Which of 13 crystals of three elements has a volume per atom of 10.955 Å³, within 0.500 Å³? We calculate the volume per atom one candidate at a time with SevenNet-l3i5 in SevenNet 0.13.0. The mean atomic mass is already known for each candidate and is listed below.

| candidate | mean atomic mass (u) |
|---|---|
| Fe2CoO4 (spinel) | 33.5 |
| Si3GeO8 (C2/m) | 23.7 |
| Al3NiCu (P3m1) | 40.6 |
| Nb3Al3N8 (Pm) | 33.7 |
| HfNiF6 (Fm-3m) | 43.9 |
| In2BiN (P4/nmm) | 113.2 |
| HfGe3Sn4 (P3m1) | 108.9 |
| Hf3Ti2N5 (Immm) | 70.1 |
| TaMo3As4 (P-6m2) | 96.1 |
| CrMo3N4 (P-6m2) | 49.5 |
| ZrNi4Pd (F-43m) | 72.1 |
| ZnCd2F6 (P-3m1) | 44.9 |
| ZrTiO4 (P2_12_12) | 33.8 |

Earlier results for crystals of three elements show that those with a higher mean atomic mass mostly have a larger volume per atom, which guides our choice among them.

Our first calculation, for In2BiN, yields 22.725 Å³. The result is above the target. Next is CrMo3N4, with a lower mean atomic mass of 49.5 u, giving 9.839 Å³. The result is below the target. Next is Hf3Ti2N5, with a higher mean atomic mass of 70.1 u, giving 10.971 Å³. This crystal is the one we were looking for, and the search ends here after three runs.